### SnSe (rock salt): steering its density with the biaxial strain in the (001) plane

We look for the biaxial strain in the (001) plane that gives SnSe (rock salt) a density of 6.089 g/cm³, within 0.010 g/cm³, using rev-vdW-DF2 calculations in Quantum ESPRESSO 7.5. The available runs cover -0.75, 0, +0.75 and +1.5 % and nothing in between.

At +0.75 %, the first calculation yields 5.925 g/cm³.

The value so far is too low. Since stretching a crystal usually lowers its density, the next setting to try is 0 %, which gives 6.003 g/cm³.

A linear estimate from the last two results points to about −0.83 %. We run the nearest available setting, −0.75 %, and get 6.091 g/cm³.

With the target reached within the tolerance, no further runs are needed. In total the search took three runs.